The goal here is to find, among 11 crystals that contain bismuth, one with an effective electron mass of 0.178 mₑ, within 0.010 mₑ. Candidates were calculated one after another with r2SCAN+D3(BJ) in VASP.

Previous calculations already provide the band gap for all candidates. They are collected in the table.

<table>
<tr><th>candidate</th><th>band gap (eV)</th></tr>
<tr><td>BiClO (P4/nmm)</td><td>3.0</td></tr>
<tr><td>Bi3SbSe4S2 (Cm)</td><td>0.5</td></tr>
<tr><td>Bi3SbTe6 (Cm)</td><td>0.6</td></tr>
<tr><td>BiSbS2I2 (Pmn2_1)</td><td>1.9</td></tr>
<tr><td>Bi2Sb2TeSe2S3 (Pm)</td><td>0.5</td></tr>
<tr><td>BiBr3 (P2_1/c)</td><td>3.1</td></tr>
<tr><td>BiTeF (P6_3mc)</td><td>1.3</td></tr>
<tr><td>AuBiCl4 (Cmmm)</td><td>1.2</td></tr>
<tr><td>Bi5SbTe8S (Cm)</td><td>0.8</td></tr>
<tr><td>In5BiSe9 (Cm)</td><td>1.0</td></tr>
<tr><td>Bi4Sb2Se3 (P-3m1)</td><td>0.6</td></tr>
</table>

For crystals that contain bismuth, previous calculations suggest a simple rule: where the band gap is larger, the effective electron mass is mostly larger. The next candidate is picked accordingly. First in line is AuBiCl4. Its effective electron mass is 0.451 mₑ. The result lies above the target. We therefore moved to a smaller band gap and tried Bi3SbSe4S2 (0.5 eV), which gives 0.171 mₑ. This crystal is the one we were looking for, so the search stops here.